The aim here is to find the pressure at which the minimum direct gap of Ta2MoO8 (Cmm2) comes to 3.30 eV, within 0.01 eV. Each step is an HSE06@PBE calculation run in GPAW 26.7.0. Before these calculations, the structures were relaxed using r2SCAN, which is not the method used for the values here. Calculations are available only at 0, 5, 10 and 15 GPa, so the answer has to be one of these settings.

The search opens with a run at 0 GPa, which gives 3.23 eV.

Starting from the end of the range gave a value that was too low. That leaves settings on one side only. With 5 GPa the result is 3.30 eV. This is within the tolerance, so the search ends here.